**Tuning the Fermi velocity of Pt2Si (I4/mmm) by strain along [100] under uniaxial stress**

We run the unnamed code with PBEsol at several values of the strain along [100] under uniaxial stress until the Fermi velocity of Pt2Si (I4/mmm) lies within 0.03 ×10⁵ m/s of 9.85 ×10⁵ m/s. The setup permits runs at 0, +0.75, +1.5 and +2.25 %. No intermediate or further settings enter the calculation.

We begin with a run at 0 %. It gives 10.52 ×10⁵ m/s. With the first setting at the edge of the range and its value too high, the search has only one direction to go. It proceeds to +0.75 %, which gives 10.33 ×10⁵ m/s. A linear estimate from the last two runs places the target near +2.64 %. We run at +2.25 %, the closest setting available, and obtain 9.86 ×10⁵ m/s. The result meets the target of 9.85 ×10⁵ m/s within the tolerance, so the search stops here.